The target is a strain normal to the plane of 1.399 % for Ti3Cu2P6TeO24 (R3), with a tolerance of 0.300 %. The setting varied is biaxial strain in the (0001) plane. Each run is an r2SCAN calculation in the unnamed plane-wave code. Runs are available only at -3, -1.5, +1.5 and +3 %.

The first calculation is done at -3 %. It gives 3.008 %. A value that is too high calls for a change of setting. It is known that a crystal that is stretched in a plane usually gets thinner across it. This points to -1.5 %. With -1.5 %, the value is 1.552 %. This is within the tolerance of the target. The search ends.